Which of the crystals of three elements reaches a target density

Among 12 crystals of three elements, we look for a density of 10.336 g/cm³ within 0.300 g/cm³, computing each candidate with MACE-MPA-0 in MACE. The mean atomic mass is already known for every candidate. The table lists it:

```
candidate	structure	mean atomic mass (u)
GaHO2	Pnma	25.68
SnCN2	P6_3/mmc	39.68
Sc2FeS4	spinel	39.14
Nb3VC2	P3m1	58.95
TaVCo6	P-6m2	73.19
Rh6WMo	P-6m2	112.16
Al2CoNi	Heusler	42.90
YTaO4	P-4m2	55.64
Sc2CuO4	I4/mmm	31.06
EuTiO3	cubic perovskite	49.56
ZnAl2O4	Pnma	26.19
LiNiSn2	P-3m1	75.76
```

Among crystals of three elements, a higher mean atomic mass mostly goes with a higher density, according to earlier results. We use this to pick the next candidate.

We begin with GaHO2 and find 5.002 g/cm³.

Since the result is too low, we go to a higher mean atomic mass: TaVCo6, at 73.19 u, gives 10.388 g/cm³.

That is within the tolerance, so the search has found its crystal.